This search varies the strain along [001] under uniaxial stress for GeO2 (rutile) until its volume per atom comes within 0.01 Å³ of 9.36 Å³. Each run uses PET-OMAD-S in UPET 0.3.1. Runs are possible only at -3.6, -2.4, -1.2 and 0 %.

A run at −1.2 % opens the search with 9.39 Å³. The value so far is too high. Since stretching a crystal usually gives it more volume, the next run uses −3.6 %. It gives 9.32 Å³. By a straight line through the two latest runs, the target falls at about −2.2 %. The closest setting, −2.4 %, yields 9.36 Å³. This meets the target of 9.36 Å³ within the tolerance, and the search stops.

In order of execution, the runs are as follows.

```
strain (%)  volume per atom (Å³)
−1.2                        9.39
−3.6                        9.32
−2.4                        9.36
```